### Search over pressure for a chosen volume per atom of SnTe (rock salt)

At which pressure does the volume per atom of SnTe (rock salt) come to 32.1 Å³, within 0.1 Å³? This was answered with r2SCAN calculations in GPAW. Runs were possible only at 0, 0.5, 1, 1.5 and 2 GPa.

A first calculation at 2 GPa returned 30.8 Å³. The value so far was too low. Since pressure lowers the volume per atom, the next run used 1.5 GPa, which gave 31.1 Å³. A straight line through the last two runs reached the target at about −0.17 GPa. The nearest available setting, 0 GPa, gave 32.1 Å³. The result fell inside the tolerance, so no further runs were made. The search took three runs.